# Which of the crystals that contain beryllium has the wanted volume per atom

The aim is to find, among 10 crystals that contain beryllium, one whose volume per atom is 17.14 Å³ within 0.40 Å³. Candidates are done one at a time, with PBE in VASP 6.6.1.

Known beforehand is the mean atomic mass of every candidate:

```
candidate          mean atomic mass (u)
BeTe (CsCl type)                     68
Be4Se3 (I4/mmm)                      39
BeH (zinc blende)                     5
BeS (P4_2/ncm)                       21
Be3Sb2 (P-4m2)                       54
Mg2Be (rutile)                       19
Be2Te (rutile)                       49
BeSeO4 (P6_3mc)                      25
Be3S5 (P1)                           23
LiBe (P4/mmm)                         8
```

The candidates are crystals that contain beryllium. In earlier results for such crystals, a higher mean atomic mass mostly went with a larger volume per atom. This rule guides the search. The search starts with LiBe, whose volume per atom is 11.02 Å³. That is too low. The next candidate has a higher mean atomic mass. It is Be4Se3, at 39 u, and it gives 16.98 Å³. This crystal is the one sought. No further candidates need checking.